**Finding the biaxial strain in the (001) plane that gives Al2O3 (Pna2_1) a chosen volume per atom**

For Al2O3 (Pna2_1) we are looking for the biaxial strain in the (001) plane that gives a volume per atom of 9.26 Å³, with a tolerance of 0.02 Å³. The calculations use PBEsol in the unnamed code. The settings we can run are -2, -1, 0, +1 and +2 %, and those are the only ones available to us.

We begin at 0 %, which gives 9.04 Å³. Here the physics tells us where to go: stretching a crystal usually gives it more volume. Our value is too low, so we step to +1 % and get 9.16 Å³. If we draw a straight line through the last two points, it hits the target near +1.8 %. So we run at +2 %, the closest available setting, and get 9.27 Å³. Close enough, so no further runs are needed.